Finding the share of Si replaced by Ge that gives SiC (zinc blende) a chosen entropy at 298 K

The question: at which share of Si replaced by Ge does the entropy at 298 K of SiC (zinc blende) reach 12.74 J/(K·mol of atoms), within 0.30 J/(K·mol of atoms)? Calculations with PBEsol in VASP answer it. Only the settings 0, 25, 50, 75 and 100 % are open to us.

The search starts at 50 %, which gives 11.44 J/(K·mol of atoms).

The value lies below the target. One point does not fix the direction. So we try 75 % next, which gives 12.91 J/(K·mol of atoms). That result is close enough to the target of 12.74 J/(K·mol of atoms). The search stops here.